Which share of Mg replaced by Ti gives the wanted shear modulus for MgB2 (P6/mmm)

Target: a shear modulus of 187.46 GPa for MgB2 (P6/mmm), within 7.00 GPa. The setting to vary is the share of Mg replaced by Ti. All runs use PBEsol in Quantum ESPRESSO 7.5. The search is limited to 0, 25, 50, 75 and 100 %. Runs cannot be made at any other setting.

The first run is at 100 %. It gives 271.96 GPa.

The first run used the setting at one end of the range. Its value was too high. Only settings on one side remain. The next run uses 50 %. It gives 191.86 GPa. The result meets the target of 187.46 GPa within the tolerance. The search stops after two runs.